## Pressure needed for a chosen lattice parameter a in Al4SbAsP2 (Pmm2)

We look for the pressure at which Al4SbAsP2 (Pmm2) has a lattice parameter a of 3.9960 Å. A deviation of up to 0.0050 Å is accepted. Each run is a PBEsol calculation with GPAW 26.7.0. The list of possible settings is fixed: 0, 1.5, 3 and 6 GPa. Runs at other settings are not possible.

Run 1 is at 0 GPa and gives 4.0240 Å.

So far the result is too high. From physics, pressure usually shortens the lattice parameters. The next setting is chosen on the side this points to. 1.5 GPa gives 3.9979 Å.

This matches 3.9960 Å within the tolerance. No further runs are needed.